Screening films that contain selenium for a target surface energy

Which of 12 films that contain selenium has a surface energy of 0.371 J/m², within 0.010 J/m²? The surface energy is calculated for one candidate at a time with PET-MAD-S 1.6 in UPET. From earlier calculations, the mean nearest-neighbour distance of every candidate is already known, as listed below.

| candidate | crystal structure | film | mean nearest-neighbour distance (Å) |
|---|---|---|---|
| Cd2TeSe(11-20) | P3m1 | 9.1 Å | 2.658 |
| ZnBe2CdTe3Se(010) | Cm | 8.2 Å | 2.386 |
| Zn5SeS4(11-20) | R3m | 5.8 Å | 2.286 |
| ZnSe(11-20) | wurtzite | 8.0 Å | 2.394 |
| ZnHgSe2(11-20) | R3m | 6.2 Å | 2.464 |
| CdPbSeS(11-20) | R3m | 6.3 Å | 2.563 |
| CdHgTeSe(11-20) | R3m | 4.6 Å | 2.644 |
| Li2InSbSe4(100) | I-4m2 | 8.4 Å | 2.636 |
| CdHg4Se5(100) | I-4m2 | 8.9 Å | 2.602 |
| SnSeS(110) | Imma | 10.8 Å | 2.570 |
| Hg2TeSe(11-20) | R3m | 9.0 Å | 2.670 |
| PtTeSe(11-20) | P3m1 | 3.9 Å | 2.491 |

Since earlier results for films that contain selenium show a lower surface energy mostly where the mean nearest-neighbour distance is larger, the candidates are chosen with this in mind.

1. A first calculation, for CdHgTeSe(11-20), yields a surface energy of 0.209 J/m².
2. This is too low, so a crystal with a smaller mean nearest-neighbour distance comes next: PtTeSe(11-20), whose mean nearest-neighbour distance is 2.491 Å. It gives 0.570 J/m².
3. From a linear estimate through the last two results, the target lies near a mean nearest-neighbour distance of 2.575 Å. The closest remaining candidate is SnSeS(110), at 2.570 Å, which gives 0.356 J/m².
4. Linear estimate from the last two results: a mean nearest-neighbour distance of about 2.564 Å. Nearest among those left is CdPbSeS(11-20) with 2.563 Å. Its result is 0.370 J/m².

This is the crystal that was looked for, and the search ends here.